## Screening crystals of space group Cm for a set value of minimum direct gap

The search concerns 12 crystals of space group Cm. The aim is to find one with a minimum direct gap of 0.903 eV ± 0.100 eV, calculating the candidates one at a time with HSE06@PBE in GPAW. The crystal structures were relaxed beforehand with PBE.

Known values of mean atomic mass for the candidates are listed below.

```
candidate,mean atomic mass (u)
Zn5CdO6,44.61
YGaN2,46.66
SiGe2Sn3C6,50.13
Zn3Be3Se2S4,42.45
Ga8As7P,69.58
TaNbAg2O6,58.56
Ca2Mg4Bi3As,87.92
Al3BiO6,38.59
KNaPt4Se3S3,97.96
Al3BAs4,48.93
AlB5P6,22.24
Ge5Te4S,90.56
```

Earlier results for crystals of space group Cm show that those with a higher mean atomic mass mostly have a smaller minimum direct gap. This guides the choice.

Zn3Be3Se2S4 is calculated first and gives a minimum direct gap of 3.955 eV. Since the value is too high, the search moves to a higher mean atomic mass. Ge5Te4S, with 90.56 u, gives 0.931 eV. This crystal is the one sought, and the search ends.